## Status of the search among films that contain silicon for a wanted work function

The task is to find, among 11 films that contain silicon, a crystal whose work function is 4.3 eV to within 0.1 eV. Each candidate is calculated separately using the unnamed code with PBE. For each candidate, the mean nearest-neighbour distance from earlier calculations is listed below.

```
candidate,crystal structure,film,mean nearest-neighbour distance (Å)
CoSi2(111),fluorite,15.5 Å,2.31
PdPtSi(10-10),P-62m,22.4 Å,2.44
Si3GeC2(100),I-4m2,8.2 Å,1.96
CoIrSi2(001),P2_1,13.9 Å,2.36
Ta2NbSi2Ge4(001),C222,13.4 Å,2.64
TiTaSi4(110),C2/m,10.3 Å,2.49
IrSi(100),–,"8 Å, Si at the surface",2.39
ZrWSi2(010),Pmc2_1,20.0 Å,2.53
WMoSi2Ge2(010),Cm,4.9 Å,2.57
Pt6Si3GeSn2(100),–,"8 Å, Sn at the surface",2.49
Hf3TiSi4(100),–,"14 Å, Ti at the surface",2.56
```

To choose the next candidate, I relied on earlier results for films that contain silicon: in these, a larger mean nearest-neighbour distance mostly comes with a smaller work function. The first calculation, for WMoSi2Ge2(010), gives 4.6 eV. The value is above the target. I therefore chose Ta2NbSi2Ge4(001), with its larger mean nearest-neighbour distance of 2.64 Å, and got 4.3 eV. I therefore ended the search here, since this is the crystal I set out to find.